### Tuning the lattice parameter a of Rb3SbBr6 (Fm-3m) through the pressure

At which pressure does the lattice parameter a of Rb3SbBr6 (Fm-3m) reach 11.576 Å, within 0.040 Å? We answer this with a series of PBEsol calculations in ABINIT 10.8.3. Because the runs could be performed only at 0, 1.5, 3 and 6 GPa, the search for the wanted value is restricted to these settings.

The search opens with a run at 6 GPa, which gives 11.013 Å.

The value so far was too low. Because pressure usually shortens the lattice parameters, the next run used 3 GPa, which gave 11.331 Å.

A straight line through the last two runs reaches the target at about 0.7 GPa. The nearest available setting is 0 GPa, which gives 11.892 Å.

Following a linear estimate of about 1.7 GPa from the last two runs, we take the closest available setting, 1.5 GPa, which gives 11.558 Å.

That is close enough to the target of 11.576 Å, and the search is complete after four runs.